Which of 12 crystals of three elements has a band gap of 1.9 eV, within 0.2 eV? The band gap is calculated for one candidate at a time with r2SCAN+D4 in VASP. Before these calculations, the structures were relaxed with PBEsol.

For each candidate the mean atomic mass is known beforehand:

| candidate | structure | mean atomic mass (u) |
|---|---|---|
| AlGa2P3 | I-4m2 | 43.2 |
| In2SbN | P-4m2 | 91.4 |
| In2HgSe4 | I-4 | 106.6 |
| Na5BrCl4 | R-3m | 33.7 |
| KBiS2 | R-3m | 78.0 |
| AlGaO3 | R3c | 28.9 |
| LiBiSe3 | R-3c | 90.6 |
| ZnCd2O3 | P-3m1 | 56.4 |
| Ga2SeS2 | Cc | 56.5 |
| BaAg2S2 | P-3m1 | 83.4 |
| SrZn2Sb2 | P-3m1 | 92.4 |
| NaLi2Te3 | P-62m | 69.9 |

For crystals of three elements, earlier results indicate that the band gap mostly falls as the mean atomic mass rises: a higher mean atomic mass usually means a smaller band gap. This informs the selection. The first calculation, of SrZn2Sb2, yields 0.0 eV. Too low, so the search turns to a lower mean atomic mass, choosing NaLi2Te3 (69.9 u), which gives 0.0 eV. To raise the result, Na5BrCl4, with a lower mean atomic mass of 33.7 u, is calculated next: 5.1 eV. A straight line through the last two results puts the target at a mean atomic mass of about 56.4 u. Of those left, ZnCd2O3 comes nearest (56.4 u) and gives 0.3 eV. The last two results, joined by a straight line, point to a mean atomic mass near 48.8 u. Among those left, AlGa2P3 at 43.2 u is closest, and it gives 1.9 eV. This crystal is therefore the one sought, and the search ends.